Among 14 crystals that contain yttrium, one with a band gap of 4.267 eV, to within 0.100 eV, is sought. Each candidate is calculated in turn with revTPSS in VASP.

Earlier calculations provide the formation energy of all candidates. They are listed here.

```
candidate	formation energy (eV/atom)
Y2AlIn3N6 (Cm)	-0.62
LuYO3 (P3m1)	-3.62
YAl3N4 (Cmmm)	-1.21
YAlGaN3 (Imm2)	-0.91
YInN2 (P-3m1)	-0.81
Y2TeS2 (I4_1md)	-1.54
LaYAl2O6 (P-3m1)	-3.18
YSn3 (Cu3Au type)	-0.61
YIn3N4 (Cmmm)	-0.31
LaYSb2 (P4/mmm)	-1.24
YScB2S6 (R-3)	-1.16
YSc3In4N8 (P3m1)	-0.75
YAl2InN4 (Cmmm)	-0.70
Y2Sc3AlN6 (Cm)	-1.67
```

Earlier data on crystals that contain yttrium show that the band gap is mostly smaller where the formation energy is higher. This holds for crystals that contain yttrium and directs the search. A first calculation for LaYSb2 yields 0.000 eV. The target lies above this value, so LuYO3, at a lower formation energy of -3.62 eV/atom, is calculated next: 4.324 eV. The crystal matches the target of 4.267 eV. The search ends after two runs.